### Selecting from crystals that contain silicon by mean nearest-neighbour distance

This search covers 8 crystals that contain silicon. It seeks a mean nearest-neighbour distance of 2.074 Å (tolerance 0.010 Å) and calculates it with r2SCAN in VASP 6.6.1 for one candidate at a time.

Already available for all candidates is the mean atomic mass:

| candidate | structure | mean atomic mass (u) |
|---|---|---|
| Si5SnC6 | P3m1 | 27.60 |
| Si5Ge4C | R3m | 44.30 |
| FeNiSi4 | P4/mmm | 37.81 |
| Si5Ge6Sn | Pm | 57.91 |
| CoPdPt6Si8 | Pm | 97.53 |
| Si5SnC2 | P-42m | 35.39 |
| Cs2SiF6 | Fm-3m | 45.32 |
| Si4Ge | R3m | 36.99 |

Guide for crystals that contain silicon, from earlier results: a higher mean atomic mass mostly comes with a larger mean nearest-neighbour distance.

Calculated first, FeNiSi4 has a mean nearest-neighbour distance of 2.303 Å. That is too high, so a crystal with a lower mean atomic mass is next: Si5SnC6, at 27.60 u. It gives 1.896 Å. A linear estimate gives a mean atomic mass of about 32.07 u. The closest remaining candidate is Si5SnC2, at 35.39 u, with 2.075 Å. This is the crystal that was sought, and the search ends.